Tuning the lattice parameter c of NiCuRu (Imm2) by pressure

At which pressure does the lattice parameter c of NiCuRu (Imm2) equal 7.7219 Å, within 0.0050 Å? The question is answered by SCAN calculations in VASP 6.6.1. The setting can take only the values 0, 2.5, 5, 7.5 and 10 GPa, and no others are available for calculation.

The first run, at 5 GPa, gives 7.6895 Å. At this stage the result was too low. It is known that pressure usually shortens the lattice parameters. Accordingly, the search moved to 2.5 GPa, where the calculated value was 7.7211 Å. This result lies within the tolerance, and the search ended.